In this search, the setting that changes is the biaxial strain in the (10-10) plane, and the goal is a density of 4.181 g/cm³ for Al3Sb2As (P3m1), within 0.008 g/cm³. All runs use PBEsol in VASP. Only the following settings can be computed: -3, -2, -1 and 0 %.

At 0 %, the starting point, the result is 4.073 g/cm³.

With the current result too low, physics offers a clear hint: stretching a crystal usually lowers its density. Following that hint, the search moves to −2 %, which gives 4.180 g/cm³.

The value now falls within the accepted range around the target, so the search is complete after two runs.